At which share of Br replaced by Cl does the density of Zn2CdHgP2Br2 (Pmm2) come to 5.045 g/cm³? The answer is found by calculations with PBEsol in GPAW 26.7.0. A deviation of up to 0.020 g/cm³ is accepted. Runs are possible only at the following settings: 0, 25, 50, 75 and 100 %.

The search starts at 25 %. The result is 5.259 g/cm³. The value is too high. One run is not enough to know which way to go. A second run at 0 % provides this. It gives 5.349 g/cm³.

A straight line through the last two runs reaches the target at about 84 %. The nearest available setting is 75 %. The run at 75 % gives 5.048 g/cm³. This meets the tolerance. The workflow ends the search.